Calculations with PBEsol in VASP were used to find the biaxial strain in the (0001) plane at which Ti3Ir3Si2Ge (P-6) attains an in-plane stress of 3.847 GPa, within 0.900 GPa. Calculations can be performed only at the following settings: -2, -1, +1 and +2 %.

A first run was made at +2 % and gave 7.495 GPa. Because more stretching needs more tensile stress, a value that is too high indicates on which side the next setting should lie. Accordingly, −1 % was tried, with a result of −4.612 GPa. A straight line through the last two runs reaches the target at about +1.1 %. The nearest available setting, +1 %, gave 4.181 GPa. As this falls within the tolerance, no further settings were examined.